Candidates: 14 crystals of space group P4mm. Target formation energy: -0.6703 eV/atom, within 0.0800 eV/atom. Method: rev-vdW-DF2 in VASP, one candidate at a time. Earlier calculations give the volume per atom of each candidate:

| candidate | volume per atom (Å³) |
|---|---|
| GaInO2 | 16.291 |
| Cr2SiPbO6 | 12.386 |
| Cr2SnPbO6 | 12.790 |
| CaZnSn2Se4 | 25.945 |
| MgSnO3 | 13.899 |
| Sb4PI | 29.616 |
| PbTiO3 | 12.785 |
| LiSn2SbBr8 | 39.402 |
| InAuO2 | 14.112 |
| Cr2GePbO6 | 12.494 |
| Mn2SbCl | 22.390 |
| CuSn2SbBr8 | 32.025 |
| Fe2TeSe | 19.353 |
| NiSbO3 | 11.253 |

For crystals of space group P4mm, volume per atom and formation energy tend to rise together. Earlier results show a larger volume per atom mostly paired with a higher formation energy. This steers the choice.

1. PbTiO3 is calculated first. It gives -2.5494 eV/atom.
2. That is too low. The next candidate has a larger volume per atom: CuSn2SbBr8, at 32.025 Å³. It gives -0.6289 eV/atom.

This crystal meets the target of -0.6703 eV/atom. The search stops.